# Tuning the in-plane stress of CePtSi2 (Cmcm) by adjusting the biaxial strain in the (100) plane

The question is simple: for which biaxial strain in the (100) plane does the in-plane stress of CePtSi2 (Cmcm) come to 0.96 GPa, within a margin of 0.20 GPa? Calculations with PBE in GPAW supply the answer. The calculations can only be run at a fixed set of settings, however: -1, -0.5, +0.5 and +1 %.

The opening run is made at +1 % and returns 2.16 GPa. So far the value is too high. Since more stretching needs more tensile stress, the next setting to try is -0.5 %, which gives -1.13 GPa. The linear estimate from the two latest runs is about +0.45 %. Running at +0.5 %, the nearest possible setting, gives 1.10 GPa. That lies within the tolerance, and no further runs are needed.